**Locating a crystal of required elastic constant C11 among crystals of three elements**

Which of 11 crystals of three elements has an elastic constant C11 of 209.35 GPa, within 10.00 GPa? The elastic constant C11 is calculated with PBEsol in the unnamed plane-wave code, one candidate at a time. The volume per atom of each candidate is known from earlier calculations and is listed below.

| candidate | volume per atom (Å³) |
|---|---|
| Cs2Ge2O3 (R-3m) | 23.2 |
| TiNbB (P3m1) | 14.0 |
| GaAlAs2 (P4/mmm) | 18.4 |
| MgWN2 (P6_3/mmc) | 9.6 |
| SrBi2O6 (P-31m) | 16.0 |
| CaMg2Bi2 (P-3m1) | 29.5 |
| TaAl2Ru3 (P4/mmm) | 14.0 |
| Ba3SeS2 (P-3m1) | 32.8 |
| YInF6 (P4/mmm) | 19.1 |
| Ta2Nb4C3 (P-3m1) | 13.8 |
| Cd6Se5S (R3) | 27.5 |

For crystals of three elements, earlier results suggest that a larger volume per atom usually comes with a lower elastic constant C11, so the choice follows that trend.

The calculation for MgWN2, the first candidate, gives an elastic constant C11 of 608.79 GPa.

This is too high, so a crystal with a larger volume per atom is taken next: Cd6Se5S, with 27.5 Å³. It gives 74.71 GPa.

A straight line through the last two results puts the target at a volume per atom of about 23.0 Å³. Of the remaining candidates, Cs2Ge2O3 comes nearest (23.2 Å³) and gives 101.93 GPa.

Since the value falls short of the target, we turn to a crystal with a smaller volume per atom, YInF6 (19.1 Å³). Its result is 215.96 GPa.

With a result this close to 209.35 GPa, this crystal is the one looked for, and the search is complete.